Calculations with PET-OMAD-S in UPET are made one candidate at a time, to find which of 16 crystals of the WC type has a Young's modulus of 474 GPa, within 20 GPa. As a starting point, here is the formation energy of each candidate from earlier calculations.

| candidate | formation energy (eV/atom) |
|---|---|
| WC | -0.24 |
| NbN | -1.35 |
| WP | -0.49 |
| NbAs | -0.74 |
| VN | -1.41 |
| InP | 0.14 |
| PdIr | 0.15 |
| TaC | -0.25 |
| TaP | -1.01 |
| CuRu | 0.32 |
| GaP | 0.07 |
| ZrN | -1.57 |
| YNb | 0.48 |
| IrRu | -0.02 |
| TiS | -1.66 |
| LiIr | -0.18 |

For crystals of the WC type, earlier calculations suggest that the Young's modulus is mostly lower when the formation energy is higher. The choice of candidates follows that trend.

1. The search starts with VN, which gives 605 GPa.
2. Above the target, then. Next in line is TaP, chosen for its higher formation energy of -1.01 eV/atom, and it gives 284 GPa.
3. Joining the last two results with a straight line points to a formation energy of roughly -1.25 eV/atom. That makes NbN, with -1.35 eV/atom, the next choice. It returns 463 GPa.

This crystal fits, and the search ends here.